## Screening crystals that contain gallium for a given minimum direct gap

Target: a minimum direct gap of 2.443 eV, within 0.070 eV, among 11 crystals that contain gallium. Candidates are computed one by one using r2SCAN in the unnamed code. The known mean atomic mass of each candidate:

| candidate | structure | mean atomic mass (u) |
|---|---|---|
| Al2GaInSbAs3 | P1 | 73 |
| Ga6Sb5P | Pmm2 | 88 |
| Sc3GaN4 | P-43m | 33 |
| GaAg2BS4 | I-4 | 53 |
| GaIn2As2P | I-4m2 | 80 |
| Ga3AlAs4 | Amm2 | 67 |
| Al3Ga2InSb6 | Pm | 89 |
| Sc2GaN3 | P4/mmm | 34 |
| Ba2GaIn3O8 | P3 | 58 |
| Al5GaAs6 | Pmm2 | 55 |
| Al4GaSb5 | R3m | 79 |

Earlier results show that, for crystals that contain gallium, the minimum direct gap is mostly smaller when the mean atomic mass is higher. This guides which candidate comes next.

1. The first candidate is GaIn2As2P, with a minimum direct gap of 0.510 eV.
2. Below the target, hence Sc3GaN4 next, whose mean atomic mass of 33 u is lower. Result: 2.422 eV.

This lies close enough to the target of 2.443 eV, which makes this crystal the answer.